At which biaxial strain in the (0001) plane does the density of NbWTeS3 (P3m1) come to 7.56 g/cm³, within 0.02 g/cm³? I answered this with PBE+D3(BJ) calculations in GPAW. Runs can be done at -3, -2, -1 and 0 % and at no other setting.

My first run was at 0 %. It gave 7.23 g/cm³.
At this point the result was too low. It is known that stretching a crystal usually lowers its density, and that told me which side to search on. The next setting was -1 %, with a result of 7.33 g/cm³.
The last two runs put the target at about -3.3 % on a straight line. At -3 %, the nearest available setting, I got 7.55 g/cm³.
Since this lies within the tolerance, no further runs were needed. The search took three runs in total.

Here is the complete list of runs, in the sequence in which I made them:

```
strain (%)  density (g/cm³)
0                      7.23
-1                     7.33
-3                     7.55
```